Calculations with PBEsol in the unnamed plane-wave code were run to find the share of Al replaced by Ga that brought the maximum zone-centre vibration frequency of Y3Al3In2N8 (Cm) to 653.3 cm⁻¹ within 2.0 cm⁻¹. No runs could be made outside the settings 0, 33.3, 66.7 and 100 %.

At 66.7 %, the initial run yielded 620.7 cm⁻¹. The result fell short of the target, and a single run did not show which way to go. A second run at 100 % gave 606.5 cm⁻¹. The value moved away from the target, so the direction was reversed. At 33.3 % the result was 638.9 cm⁻¹. A straight-line estimate through the last two results gave roughly 4 %. Rounded to the nearest available setting, 0 %, this yielded 654.2 cm⁻¹. The tolerance was met, and the search ended here.